# Search over pressure for a chosen minimum direct gap of SiGeO4 (P6_3)

For SiGeO4 (P6_3), the pressure is sought at which the minimum direct gap comes to 4.40 eV (within 0.02 eV). Calculations with PBEsol in SIESTA were used for this. The available settings are limited to 0, 3, 6, 9 and 12 GPa.

At 9 GPa, a value of 4.58 eV is obtained. Because the value lies above the target and the direction is unknown after one run, a run at 3 GPa followed. It gives 4.40 eV. The result is close enough to the target of 4.40 eV, and two runs were needed in total.